## Which of the crystals that contain aluminium has the minimum direct gap we are after?

In this example we search 12 crystals that contain aluminium for one with a minimum direct gap of 1.653 eV, within 0.100 eV. Each candidate's minimum direct gap is calculated in turn with r2SCAN in the unnamed code.

Before we begin, it helps to look at the volume per atom of each candidate, known from earlier calculations.

| candidate | volume per atom (Å³) |
|---|---|
| ScAlO3 (Pnma) | 10.53 |
| AlIn2B3N6 (P31m) | 9.72 |
| Al7GaAs8 (P-4m2) | 22.87 |
| Al3GaO6 (Cm) | 9.69 |
| InAlSb2 (R3m) | 32.21 |
| Al5As4P (Cm) | 22.39 |
| Al2Se2S (Imm2) | 24.38 |
| Y3AlN4 (R-3m) | 13.05 |
| AlIn2N3 (Immm) | 11.25 |
| AlIn3N4 (R-3m) | 11.52 |
| Al6BiSb5 (P-4m2) | 29.90 |
| Ga3AlAs4 (P-4m2) | 22.78 |

Earlier results for crystals that contain aluminium show that those with a larger volume per atom mostly have a smaller minimum direct gap. We use this to guide our choice.

Our first calculation is for AlIn2B3N6, and it gives 2.441 eV.

We are above the target, so we go to Y3AlN4, whose volume per atom is larger at 13.05 Å³. This gives 1.603 eV.

This lies within the tolerance, so we have found our crystal after two runs.